At which strain along [1-100] under uniaxial stress does the density of ScZnInO4 (R3m) come to 5.46 g/cm³, within 0.01 g/cm³? Calculations with PBEsol, carried out in SIESTA 5.4.2, are used to answer this. The settings for which runs can be made are limited to -3, -1.5, 0, +1.5 and +3 %. Values between or beyond these cannot be calculated.

A first run is made at 0 %. It gives 5.41 g/cm³. The current value is too low. It is known that stretching a crystal usually lowers its density, so the search continues with -3 %, which yields 5.46 g/cm³. This lies within the tolerance of the target value, and no further runs are needed.